Picking one of the crystals that contain germanium by its bulk modulus

Out of 15 crystals that contain germanium, I wanted one whose bulk modulus came to 54.2 GPa within 7.0 GPa. I ran PET-MAD-S 1.6 calculations in UPET, one candidate after another.

The volume per atom of each candidate was already known from earlier calculations:

```
candidate             volume per atom (Å³)
NbW2SiGe5 (Cm)                       15.14
GePb4C3 (Amm2)                       22.08
BeGeTeC (I2_12_12_1)                 16.76
ZrTi3Si4Ge4 (C2)                     15.56
SiGe2Pb (P3m1)                       26.38
Si9Ge5 (Cm)                          21.02
HfGe5N8 (I-4)                        11.92
TiGe (P6_3/mmc)                      21.76
ReGe2 (I4/mmm)                       14.82
SiGe2SnO8 (Cmm2)                      9.59
TiWGeC (R3m)                         13.36
CsGeI2Br (Pmmm)                      39.28
VW3Si6Ge2 (Cm)                       13.56
Si7GeSn2 (Imm2)                      23.04
TiGeO4 (Cmmm)                         9.88
```

Among crystals that contain germanium, earlier results showed volume per atom and bulk modulus mostly moving in opposite directions: a larger volume per atom usually meant a lower bulk modulus. This guided the choice. The search began with TiGe, for which I got 77.2 GPa. Too high, so I moved to a larger volume per atom and tried Si7GeSn2, whose volume per atom is 23.04 Å³. The result was 73.3 GPa. That was too high, so I took a crystal with a larger volume per atom next: SiGe2Pb, with a volume per atom of 26.38 Å³. It gave 55.8 GPa. The result was within the tolerance, so the search among the crystals ended here after three runs.